### MoS2 (P6_3/mmc): the strain along [11-20] under uniaxial stress that gives a chosen minimum direct gap

Search over strain along [11-20] under uniaxial stress for MoS2 (P6_3/mmc). Target minimum direct gap: 2.15 eV within 0.01 eV. Each run is an HSE06+D3(BJ) calculation in VASP 6.6.1. Relaxation of the structures preceded these runs and used r2SCAN+D3(BJ). The available settings are -1, 0, +1 and +2 %. No others can be run.

Starting point: 0 %. Result: 2.10 eV. Below target. With one point the trend is unknown, so -1 % is tried next. Result: 2.15 eV. This is within the tolerance. The search ends here.